## A target minimum direct gap among crystals of three elements

Among 11 crystals of three elements, we search for one with a minimum direct gap of 2.325 eV within 0.070 eV, calculating each candidate separately with TASK in VASP 6.6.1. All structures used here had first been relaxed with HSE06. For every candidate, the mean atomic mass is known beforehand, as shown below.

| candidate | mean atomic mass (u) |
|---|---|
| GaCuS2 (R-3m) | 49.35 |
| CuBSe2 (I-42d) | 58.07 |
| BiVO4 (I4_1/amd) | 53.99 |
| Ga3AsN2 (Cmc2_1) | 52.02 |
| Na3SbSe4 (I-43m) | 63.33 |
| MgSiAs2 (I-42d) | 50.56 |
| CdHgS2 (Pna2_1) | 94.28 |
| BaSr3O4 (Pm-3m) | 58.02 |
| Cd6SeS5 (P-62m) | 76.14 |
| AgGaS2 (I-42d) | 60.43 |
| Li3VTe4 (P-43m) | 72.77 |

Earlier results for crystals of three elements show that those with a higher mean atomic mass mostly have a smaller minimum direct gap. This was used to guide the choice of the next candidate.

1. The first calculation, for Na3SbSe4, gives 1.998 eV.
2. Too low, so a crystal with a lower mean atomic mass is tried: BaSr3O4, at 58.02 u, which gives 3.952 eV.
3. A straight line through the last two results suggests a mean atomic mass near 62.44 u. Of those remaining, AgGaS2 (60.43 u) is closest, and it gives 2.352 eV.

This crystal meets the target within the tolerance, which ended the search after three runs.